Question: at which biaxial strain in the (001) plane does the band gap of MgGeN2 (Pna2_1) reach 2.709 eV, within 0.009 eV? I answer it with TPSS calculations in VASP 6.6.1. The structures were relaxed beforehand with PBE, not with the method used here. I can only run the calculations at -2.25, -1.5, -0.75 and 0 %.

Run 1, at 0 %, gives 2.596 eV.
Result of the first run too low, and that run used the extreme setting at its end of the range. So I can only move one way. -1.5 % gives 2.748 eV.
The results at -1.5 % and 0 % bracket the target. I try -0.75 %, in between, and get 2.715 eV.
That is inside the tolerance, and I need no further runs.